Our goal is a crystal with a minimum direct gap of 4.024 eV, within 0.100 eV, chosen from 11 crystals that contain selenium. The calculations use r2SCAN+SOC in the unnamed code, and we run them for one candidate at a time.

The following table gives the mean atomic mass of each candidate. These values are known before the search begins.

| candidate | structure | mean atomic mass (u) |
|---|---|---|
| InCu2BSe4 | I-4 | 71.08 |
| ZnCu2SiSe2S2 | C2 | 55.33 |
| Li2Se | antifluorite | 30.95 |
| MgCd5Te3Se3 | P3m1 | 100.51 |
| CaCu2SiSeS3 | Cm | 46.30 |
| ZnCu2SiSeS3 | Cm | 49.46 |
| InAgSe2 | I-42d | 95.16 |
| ZnAlPSe | R3m | 50.58 |
| ZnAu2SiSe2S2 | C2 | 88.68 |
| ZnCdHgSe3 | P3m1 | 102.55 |
| Be4CdSe4S | Imm2 | 49.64 |

Among crystals that contain selenium, a higher mean atomic mass mostly goes together with a smaller minimum direct gap, as earlier results show. This gives us a useful hint for choosing the next candidate.

We start with ZnCdHgSe3, whose minimum direct gap comes out as 0.315 eV.

Since the value is too low, a crystal with a lower mean atomic mass is chosen next. This is Li2Se, with 30.95 u, and it gives 3.977 eV.

Because this result is within the tolerance, this crystal is the one we were looking for.